The search seeks, among 11 crystals of three elements, one with a mean nearest-neighbour distance of 2.2334 Å to within 0.0300 Å, calculating each candidate in turn with SevenNet-0 in SevenNet.

The mean atomic mass of each candidate is already known:

| candidate | mean atomic mass (u) |
|---|---|
| GaWS4 (C2/m) | 63.63 |
| YNi4B (P6/mmm) | 55.75 |
| Fe2NiCu2 (Immm) | 59.50 |
| TiCu2Mo (P-6m2) | 67.73 |
| BaGeO3 (P6_3/mmc) | 51.59 |
| ScBSb2 (Amm2) | 74.82 |
| AuGe2Pb2 (Aea2) | 151.33 |
| ZrGeO4 (I4_1/a) | 37.98 |
| Si4GeC3 (Amm2) | 27.63 |
| ScHF (half-Heusler) | 21.65 |
| Sc2GaC (P6_3/mmc) | 42.91 |

For crystals of three elements, earlier results indicate that the mean nearest-neighbour distance mostly rises with the mean atomic mass: a higher mean atomic mass usually means a larger mean nearest-neighbour distance. This informs the selection.

BaGeO3 is taken first and gives 2.1438 Å. Since the value is too low, GaWS4 follows, with its higher mean atomic mass of 63.63 u. The result is 2.3441 Å. The last two results, joined by a straight line, point to a mean atomic mass near 56.98 u. Among those left, YNi4B at 55.75 u is closest, and it gives 2.2526 Å. It is thus the crystal sought, found after three runs.